# Searching over the pressure for a target lattice parameter c in Ta2Re2Te7Se (P3m1)

We wish to determine the pressure that brings the lattice parameter c of Ta2Re2Te7Se (P3m1) to 26.5705 Å, to within 0.0600 Å. The calculations are made in the unnamed code with r2SCAN+rVV10. Only the settings 0, 1.5, 3 and 4.5 GPa are available for the calculations.

Our starting point is 3 GPa, which gives 26.1579 Å.

The value so far is too low. We know that pressure usually shortens the lattice parameters, so the next setting to try is 1.5 GPa. It gives 26.5536 Å.

This lies within the tolerance, and we stop the search at this point.